At what share of Hf replaced by Zr is the lattice parameter c of HfNbN2 (P-6m2) equal to 5.561 Å, within 0.002 Å? r2SCAN calculations in VASP give the answer. Calculations can be done at 0, 25, 50, 75 and 100 % and at no other setting.

A run at 25 % yields 5.541 Å. The result is too low, and a single run cannot tell which way to move. At 75 % it is 5.557 Å. The direction holds, so the next run continues to 100 %. It gives 5.566 Å. Between 75 % and 100 % the result crosses 5.561 Å, yet neither setting lands within the tolerance. No setting in between is available. The nearest result is 5.557 Å, from 75 %. Interpolating linearly gives about 86 %.